Calculations with PBE in Quantum ESPRESSO, carried out for one candidate at a time, are used to find which of 12 crystals that contain calcium has a band gap of 2.22 eV within 0.10 eV. Each candidate's mean nearest-neighbour distance has been determined in earlier calculations. The values are as follows.

| candidate | structure | mean nearest-neighbour distance (Å) |
|---|---|---|
| CaZn3Te4 | Amm2 | 2.716 |
| Ca2TiGeO6 | R3 | 1.984 |
| CaPt5 | P6/mmm | 2.765 |
| CaSnO3 | Pnma | 2.144 |
| CaTi2SnO6 | P4/mmm | 2.108 |
| CaGe | Cmcm | 2.865 |
| CaZn3S4 | Amm2 | 2.389 |
| Na2CaOF2 | P4/mmm | 2.297 |
| SrCaO4 | I422 | 1.858 |
| CaRu2Ge2 | I4/mmm | 2.614 |
| CaZrHfPbO6 | F-43m | 2.239 |
| Ca2SnPCl3 | P4/mmm | 2.863 |

In earlier work on crystals that contain calcium, crystals with a larger mean nearest-neighbour distance were mostly found to have a smaller band gap. The search uses this tendency to select candidates.

Ca2SnPCl3 is taken first and gives 0.00 eV. Since the result is too low, CaZrHfPbO6 is chosen next for its smaller mean nearest-neighbour distance (2.239 Å). Its calculation yields 3.05 eV. The last two results, taken on a straight line, point to a mean nearest-neighbour distance of about 2.409 Å. The closest remaining crystal, CaZn3S4 with 2.389 Å, gives 1.99 eV. Joining the two latest results by a straight line gives a mean nearest-neighbour distance of roughly 2.356 Å for the target. Among those left, Na2CaOF2 (2.297 Å) is nearest, and its result is 2.19 eV. This crystal thus meets the target of 2.22 eV within the tolerance and ends the search after four runs.